At what biaxial strain in the (100) plane does the mean nearest-neighbour distance of Ta5NbPtIr (Pmm2) come to 2.6376 Å, within 0.0020 Å? To find out, calculations were run with PBE in VASP. Calculations are available only at the settings -1, 0, +1 and +2 %.

Starting at 0 %, the calculation produces 2.6524 Å. At this stage the value was too high. It is known that stretching a crystal usually moves its atoms apart. The search therefore turned to −1 %, and the result was 2.6379 Å. This meets the target of 2.6376 Å within the tolerance, and the search concludes after two runs.